## Finding the strain along [010] under uniaxial stress that gives ZnSnO3 (C2/m) a chosen density

At what strain along [010] under uniaxial stress does the density of ZnSnO3 (C2/m) reach 6.28 g/cm³, to within 0.01 g/cm³? We answer this with rigid-ion Morse calculations in LAMMPS. Calculations are available only at 0, +1.2, +2.4 and +3.6 %, so the answer has to be one of these settings.

We begin at 0 % and obtain 6.36 g/cm³.

Because stretching a crystal usually lowers its density and the current value is too high, the search moves to +1.2 %. The result there is 6.33 g/cm³.

A linear estimate based on the last two results gives about +3.2 %. The closest setting available is +3.6 %, and there the result is 6.27 g/cm³.

This is within the tolerance, so the search ends here.